Share of As replaced by Sb and the maximum zone-centre vibration frequency of AlIn3As4 (P-43m)

For AlIn3As4 (P-43m), the question was at which share of As replaced by Sb its maximum zone-centre vibration frequency would equal 300.81 cm⁻¹, within 0.80 cm⁻¹. It was answered with MACE-MPA-0 calculations run in MACE 0.3.16. No runs were possible at settings other than 0, 25, 50, 75 and 100 %.

The first calculation was done at 75 % and gave 298.51 cm⁻¹. The value fell short of the target, and one run alone gave no direction. A run at 25 % followed and gave 306.79 cm⁻¹. A linear estimate from the last two runs put the target at about 61 %, so the next run was at 50 %, the closest setting available. It gave 300.44 cm⁻¹. Since this lay within the tolerance, the search was complete.